The aim is to find the strain along [001] under uniaxial stress that brings the minimum direct gap of GeSn2N4 (P2_1/m) to 1.02 eV, within 0.01 eV. Each run is an r2SCAN calculation in VASP 6.6.1. For reference, the available settings are -1.5, 0, +1.5 and +3 %, and no others.

Starting at +1.5 %, the calculation gives 0.92 eV.

The value is below the target, and a single run cannot tell the direction, so we try −1.5 % next. The result is 1.02 eV.

The value is now close enough to 1.02 eV, and the search ends after two runs.